The question is at which strain along [110] under uniaxial stress the volume per atom of Al2AsP (P-4m2) reaches 22.10 Å³, within 0.01 Å³. We answer it with MACE-MPA-0 calculations in MACE. Only -1, 0, +1 and +2 % are possible settings for a run here.

The first calculation is at 0 %, and it gives 21.99 Å³. The value so far is too low. Since stretching a crystal usually gives it more volume, the next setting to try is +2 %, and it gives 22.09 Å³. That is inside the tolerance. No further runs are needed.